Here the biaxial strain in the (11-20) plane serves as the setting to be tuned. The goal is a density of 8.225 g/cm³ for NbN (WC type), within 0.020 g/cm³, as calculated with PBEsol in VASP. The search is restricted to -2, -1, 0, +1 and +2 %, since runs are possible at these settings alone.

The first run, at −2 %, gives 8.567 g/cm³. The last result was too high. The correction follows from the fact that stretching a crystal usually lowers its density. The next run was made at 0 %. This gave 8.341 g/cm³. A linear estimate from the last two results points to about +1.0 %. The run at +1 %, the closest available setting, gives 8.225 g/cm³. This value is within the tolerance. The search ends after three runs.